This entry finds the biaxial strain in the (0001) plane at which the maximum zone-centre phonon frequency without LO shift of SiGe (P-3m1) reaches 491.9 cm⁻¹, within 1.0 cm⁻¹. Calculations with PBEsol in GPAW 26.7.0 supply each value. Runs are possible at -2.4, -1.2, 0, +1.2 and +2.4 % only.

A first run at +1.2 % returns 474.1 cm⁻¹.

This is below the target. One run does not show which way to move, so a second run follows at -1.2 %. It gives 486.1 cm⁻¹.

By a linear estimate from the last two runs, the target lies at about -2.4 %. At the nearest setting, -2.4 %, the result is 492.2 cm⁻¹.

With this result inside the tolerance, the search concludes after three runs.

For reference, the table lists each run in the order in which it was performed.

| strain (%) | max. phonon at Γ, no LO shift (cm⁻¹) |
|---|---|
| 1.2 | 474.1 |
| -1.2 | 486.1 |
| -2.4 | 492.2 |